I wanted to find, among 11 crystals of four elements, one with a transverse speed of sound of 3.281 km/s give or take 0.090 km/s. Each candidate was calculated in turn with MACE-MPA-0 in MACE. The table below lists the mean nearest-neighbour distance of every candidate, as known from earlier calculations.

| candidate | mean nearest-neighbour distance (Å) |
|---|---|
| Ga2InSbAs2 (I-4m2) | 2.5839 |
| CoWSi2Ge2 (P4/mmm) | 2.5204 |
| PaBa2YO6 (Fm-3m) | 2.3798 |
| MgHgPb2As4 (I-4) | 2.6767 |
| HfTiV2N4 (P2/m) | 2.0991 |
| Al3CoNiRu (P4mm) | 2.5130 |
| Ta4Nb2C2N (P1) | 2.1737 |
| LiNbSO (Pmm2) | 2.1134 |
| La4Zr2SiO12 (R-3) | 2.0541 |
| TlCdSbS (R3m) | 2.7265 |
| Si4GeSnC2 (I-4) | 2.0820 |

Earlier results for crystals of four elements suggest that the transverse speed of sound is mostly lower when the mean nearest-neighbour distance is larger. That guided my choice.

I began with Ga2InSbAs2. Its transverse speed of sound comes out at 2.180 km/s. That is too low. The next candidate has a smaller mean nearest-neighbour distance. It is Ta4Nb2C2N, at 2.1737 Å, and it gives 2.835 km/s. The value is too low, so La4Zr2SiO12 is tried next for its smaller mean nearest-neighbour distance of 2.0541 Å. It gives 3.225 km/s. This is the one, and the search ends here.